# ZrPtSi (half-Heusler): the thickness of a film with (110) faces required for a given mean nearest-neighbour distance

Calculations with PBEsol in VASP were used to find the thickness of a film with (110) faces at which ZrPtSi (half-Heusler) has a mean nearest-neighbour distance of 2.5457 Å, within 0.0040 Å. Runs can only be carried out at the following settings: 4.3, 6.4, 8.6 and 10.7 Å.

A value of 2.5286 Å was obtained from the first run, at 8.6 Å. Too low a value was obtained, and one run does not show which way to go. A second run at 4.3 Å gave 2.4655 Å.

This moved away from the target, and the next run was made on the other side, at 10.7 Å. It gave 2.5483 Å. With this result the target of 2.5457 Å is reached within the tolerance, and the search was ended after three runs.